Which strain along [0001] under uniaxial stress puts the density of ScInN2 (R-3m) at 6.338 g/cm³, within 0.010 g/cm³? Calculations with PBE in the unnamed code settle it. Runs are only available at -1.5, 0, +1.5 and +3 %.

First run at +1.5 %, result 6.306 g/cm³.
Stretching a crystal usually lowers its density. With the current value too low, that points to 0 %, and the run there gives 6.366 g/cm³.
No setting reaches 6.338 g/cm³ within the tolerance. 0 % and +1.5 % are neighbours and bracket it, but both miss. The closest is 0 % with 6.366 g/cm³, and a straight line between the two results crosses 6.338 g/cm³ at about +0.7 %.